**Looking among crystals of two elements for one with the wanted maximum zone-centre phonon frequency without LO shift**

We want to find, among 9 crystals of two elements, one with a maximum zone-centre phonon frequency without LO shift of 369 cm⁻¹, give or take 9 cm⁻¹. I calculate the maximum zone-centre phonon frequency without LO shift with PET-MAD-S 1.6 in UPET 0.3.1 for one candidate after the other. We already know the mean atomic mass of all the candidates. They are listed here:

| candidate | structure | mean atomic mass (u) |
|---|---|---|
| TiSi | rock salt | 38 |
| TaW3 | Cmmm | 183 |
| SnS | Pnma | 75 |
| NaAs3 | R-3m | 62 |
| AlRe3 | Fm-3m | 146 |
| NbAl5 | P-3m1 | 38 |
| Si9Sn | R3m | 37 |
| TaW | Cmmm | 182 |
| RuSi | P2_13 | 65 |

Earlier results for crystals of two elements show that those with a higher mean atomic mass mostly have a lower maximum zone-centre phonon frequency without LO shift, so I used that to guide the choice.

I started with AlRe3, which gave 315 cm⁻¹.

The result lies below the target. The next candidate was SnS, with a lower mean atomic mass of 75 u, and it gave 278 cm⁻¹.

With SnS, the result went the wrong way, which shows that the mean atomic mass doesn't decide everything. I continued the search. Since the result is below the target, I moved to a lower mean atomic mass and took Si9Sn (37 u), which gave 504 cm⁻¹.

A linear estimate from the last two results points to a mean atomic mass of about 60 u. I took NaAs3, the nearest of those left with 62 u, and got 368 cm⁻¹.

That matches the target of 369 cm⁻¹ within the tolerance, so this is the crystal I was looking for. It took four runs to find it.